We want the film height of ZrHfTe2Se2 (single layer) to equal 3.25 Å, within 0.01 Å. The setting we vary is the biaxial strain in its plane. Each run is a PET-OMat-S calculation in UPET 0.3.1. Only the following settings can be chosen for a run: 0, +1.2, +2.4 and +3.6 %.

At 0 %, the first calculation yields 3.34 Å.

The first run sat at one end of the range of settings, and its result came out too high. That leaves settings on one side only. The next run, at +2.4 %, gives 3.25 Å. That is what we wanted. The target of 3.25 Å is reached within the tolerance, and the search ends after two runs.